We want the strain along [010] under uniaxial stress at which the density of Ti3Co2Si3 (Cmcm) reaches 5.300 g/cm³, within 0.004 g/cm³, and we find it with PET-OMat-S calculations in UPET. The runs are limited to -2.4, -1.2, 0, +1.2 and +2.4 %, and nothing in between.

We start at 0 % and get 5.265 g/cm³. Right now we are too low. Here the physics helps: stretching a crystal usually lowers its density. That points us to -2.4 %, which gives 5.310 g/cm³. Now the target sits between the results at -2.4 % and 0 %, so we run -1.2 %, which lies between them, and get 5.288 g/cm³. No setting does the job. The neighbours -2.4 % and -1.2 % bracket 5.300 g/cm³, but both miss the tolerance. Of the two, -2.4 % gets nearest, with 5.310 g/cm³. Interpolating linearly between them, we would hit 5.300 g/cm³ at about -1.9 %.